## Which of the sheets that contain tellurium reaches a wanted interlayer binding energy

The question is which of 12 sheets that contain tellurium reaches an interlayer binding energy of 0.3827 J/m², within 0.0200 J/m². I compute the candidates one by one with PET-OMat-S+D3(BJ) in UPET. Earlier calculations provide the layer spacing for each candidate, as follows.

| candidate | form | layer spacing (Å) |
|---|---|---|
| BiAsTeSe2 | turned 180°, Te over Se | 10.496 |
| Bi2Te3 | parallel, Te over Te | 11.265 |
| BiSbTeSe2 | parallel, Se over Se | 10.681 |
| Al2TeSe | turned 180°, Se over a hollow | 8.236 |
| ZnSnTe2 | turned 180°, Te over Te | 8.955 |
| GaInTeS | turned 180°, S over Ga | 8.159 |
| MnBi2Te4 | parallel, Te over Bi | 13.773 |
| WTeS | parallel, S over W | 6.429 |
| GaTe | parallel, Te over a hollow | 8.210 |
| WTeSe | turned 180°, Te over Se | 7.223 |
| InTe | parallel, Te over In | 8.683 |
| MoTeS | parallel, Te over Mo | 6.406 |

For sheets that contain tellurium, a larger layer spacing has mostly gone with a lower interlayer binding energy in earlier results, and this guided my choice.

Starting with WTeS, I obtain an interlayer binding energy of 0.5902 J/m².

Too high, so next comes ZnSnTe2 with a larger layer spacing of 8.955 Å, giving 0.2286 J/m².

A linear estimate gives a layer spacing of about 7.879 Å. The nearest remaining candidate is GaInTeS with 8.159 Å, and its result is 0.3007 J/m².

A linear estimate from the last two results points to a layer spacing near 7.254 Å. The closest remaining candidate is WTeSe, at 7.223 Å, which gives 0.3923 J/m².

This is the crystal I was looking for.